**Tuning the lattice parameter a of HgTe (zinc blende) by share of Hg replaced by Zn**

The question is which share of Hg replaced by Zn gives HgTe (zinc blende) a lattice parameter a of 6.1724 Å, within 0.0200 Å. It was answered by calculations with PBEsol in Quantum ESPRESSO. Calculations are available only at the following settings: 0, 25, 50, 75 and 100 %.

A first calculation at 25 % yields 6.4110 Å. That is too high, and one run alone does not show which way to move, so a second run was made at 75 %. It gives 6.1797 Å. This is within the tolerance of the target, so the search stops here after two runs.